**Finding the pressure that gives ZnSnO3 (R32) a target mean nearest-neighbour distance**

Here we search for the pressure that brings the mean nearest-neighbour distance of ZnSnO3 (R32) to 2.037 Å within 0.001 Å, using MACE-MPA-0 in MACE. Keep in mind that runs are possible only at 0, 2.5, 5 and 7.5 GPa.

The starting run at 0 GPa comes out at 2.054 Å. The current value is too high, and since pressure usually brings the atoms closer together, we choose 2.5 GPa for the next run. It yields 2.046 Å. From the last two runs, a straight line suggests 5.3 GPa. We take the nearest available setting, 5 GPa, and obtain 2.037 Å. With this, we are within the tolerance of the target, and no further runs are needed.